For ReMoSe2S2 (P3m1), I'm looking for the pressure that gives a volume per atom of 17.3 Å³ ± 0.1 Å³, using PBE+D3(BJ) in VASP 6.6.1. The settings we could run are 0, 1.5, 3 and 4.5 GPa. Nothing in between was computed.

The first calculation, at 4.5 GPa, gives 17.0 Å³. Pressure lowers the volume per atom. Given that the value is too low, 3 GPa is the sensible next setting, and it gives 17.3 Å³. This one is inside the tolerance, and the search ends with two runs.